The target is a maximum zone-centre phonon frequency without LO shift of 523 cm⁻¹ for BaTiO3 (P4mm), within 1 cm⁻¹. The setting to vary is the pressure. Each run uses PBEsol in Quantum ESPRESSO 7.5. We can run the calculation at 0, 2, 4 and 8 GPa only.

The calculation at 2 GPa comes first. It gives 515 cm⁻¹.

The result is too low. To find which way to go, the next run is at 0 GPa. It gives 523 cm⁻¹.

The result is close enough to 523 cm⁻¹. The search ends after two runs.